This section determines the biaxial strain in the (010) plane that gives Ti3WO8 (C2/m) a density of 5.583 g/cm³, within 0.008 g/cm³, from PBE calculations in VASP. The available settings are limited to 0, +0.75, +1.5 and +2.25 %.

Our starting point is 0 %, with a result of 5.747 g/cm³.

The current value is too high. Since stretching a crystal usually lowers its density, the next run uses +0.75 % and gives 5.691 g/cm³.

A straight line through the last two runs reaches the target at about +2.20 %. The nearest available setting is +2.25 %, which gives 5.578 g/cm³.

The result meets the target of 5.583 g/cm³ within the tolerance, so the search stops after three runs.